Finding a target density of states near the Fermi level among crystals of space group Cmmm that contain silicon

Out of 8 crystals of space group Cmmm that contain silicon, we want one whose density of states near the Fermi level comes to 0.71 states/eV per atom, with a tolerance of 0.01 states/eV per atom. The density of states near the Fermi level is computed with LDA in GPAW, one candidate after another. For each candidate, the mean nearest-neighbour distance is known from previous calculations:

| candidate | mean nearest-neighbour distance (Å) |
|---|---|
| ZrSi | 2.720 |
| VSi | 2.447 |
| Ti4Si3Ge | 2.587 |
| NbSi | 2.568 |
| WSi | 2.522 |
| TiTaSi2 | 2.542 |
| TaSi | 2.563 |
| TiVSi2 | 2.487 |

Among crystals of space group Cmmm that contain silicon, a larger mean nearest-neighbour distance mostly goes with a lower density of states near the Fermi level, according to earlier results. That helps us decide which candidate to try.

First we calculate WSi and get 0.57 states/eV per atom. To bring the result up, we choose VSi, whose mean nearest-neighbour distance of 2.447 Å is smaller. Its result is 0.71 states/eV per atom. This is the crystal we were looking for, so the search stops here.